Calculations with r2SCAN in VASP 6.6.1 were used to determine the biaxial strain in the (0001) plane for which Y2Sc5N7 (R-3m) reaches a mean nearest-neighbour distance of 2.290 Å, within 0.001 Å. The available runs are restricted to -2.25, -1.5, -0.75 and 0 %, and intermediate settings were not computed.

At 0 %, the starting point, the result is 2.299 Å. So far the result is too high. Because stretching a crystal usually moves its atoms apart, the search continued with -1.5 % and obtained 2.281 Å. A linear estimate from the last two runs points to about -0.75 %. We used -0.75 %, as near to this as possible, and found 2.290 Å. The result falls within the tolerance, so no further runs are needed. In total the search took three runs.